Search for the share of Ti replaced by Hf that brings the maximum atomic spin moment of Ti3VO8 (C222) to 0.97 μB, within 0.01 μB, using r2SCAN calculations in VASP 6.6.1. These calculations use geometries relaxed earlier with PBEsol. Possible settings for the runs: 0, 33.3, 66.7 and 100 % only.

Starting at 100 % gives 1.04 μB.

An end setting was used first and its value is too high. Only one side is left to search, and 66.7 % comes next, with 1.00 μB.

Drawing a straight line through the last two points puts the target near 42 %. The closest setting on offer is 33.3 %. Result: 0.97 μB.

That meets the target of 0.97 μB within tolerance. No further runs needed.